We want the biaxial strain in the (001) plane at which Ba2TiSnO6 (P4/mmm) has a band gap of 2.249 eV. A deviation of up to 0.005 eV is acceptable. The calculations use r2SCAN in GPAW 26.7.0. Runs are possible only at the settings -1, 0, +1 and +2 %.

A first calculation at 0 % yields 2.220 eV.

The value falls short of the target. We do not yet know the direction of change, so a second run is made at +2 %. The result is 2.139 eV.

From the last two points, a straight line predicts the target at roughly -0.7 %. We choose -1 %, which is closest. The result is 2.248 eV.

This is within the tolerance. The search ends here.

Here are all the runs in a single table. The rows follow the sequence of the work.

```
strain (%)  band gap (eV)
0                   2.220
2                   2.139
-1                  2.248
```